### Which of the crystals of space group I-4 meets the mean nearest-neighbour distance requirement

This memo describes a search among 16 crystals of space group I-4 for a crystal whose mean nearest-neighbour distance is 2.1365 Å, within 0.0300 Å. Each candidate is calculated in turn with r2SCAN in the unnamed plane-wave code.

Each candidate's mean atomic mass is already available and is shown in the table below.

```
candidate,mean atomic mass (u)
BaSrTiSnO6,49
CdCuAgSnSe4,90
SrCaTiPbO6,48
LiAgB2Se4,57
AgPbBO4,56
LiAgB2Te4,81
Al2CdSe4,69
CuAgHgSnSe4,101
BeTeO4,33
ScPO4,23
InPS4,46
TiZnCu2S4,46
LiAgB2S4,33
Al4GaAs5,55
AlGaSe5,70
GaAuSiSe4,87
```

Earlier results for crystals of space group I-4 show that those with a higher mean atomic mass mostly have a larger mean nearest-neighbour distance. This guides the choice of candidates.

First, LiAgB2Se4 is calculated, giving 2.2131 Å. The result is above the target. We therefore move to a crystal with a lower mean atomic mass, namely BaSrTiSnO6 (49 u), which gives 2.1418 Å. This is the crystal the search was looking for.